Worked example: searching crystals of three elements for a target maximum atomic spin moment

Our goal is a crystal with a maximum atomic spin moment of 3.86 μB, allowing 0.20 μB either way. There are 11 crystals of three elements to choose from, and each calculation, done with PBE+U in VASP, covers one of them. From earlier calculations we already know the volume per atom of every candidate:

| candidate | structure | volume per atom (Å³) |
|---|---|---|
| Al2Fe3O6 | Pnnm | 11.92 |
| Gd2Ga3Ge4 | Cmce | 20.53 |
| GdAlPd2 | Pnma | 19.02 |
| Na6NiO4 | Cmc2_1 | 13.60 |
| ZrCo2O4 | P4_1 | 12.05 |
| Gd2MgSi2 | P4/mbm | 22.39 |
| Eu8Al3Co | P6_3mc | 32.66 |
| Eu3In3Bi4 | I-43d | 34.07 |
| Na10EuSn12 | I-43m | 31.61 |
| Mn2InO4 | spinel | 12.66 |
| Eu2Ga5Cu3 | P-4m2 | 19.55 |

This trend holds for crystals of three elements in earlier results: a larger volume per atom mostly comes with a larger maximum atomic spin moment. It helps us decide which candidate to try.

1. We start with Mn2InO4, which gives 4.37 μB.
2. That's above the target. Next is Al2Fe3O6, whose volume per atom is smaller at 11.92 Å³, and it gives 3.74 μB.

So this crystal is the one we were looking for.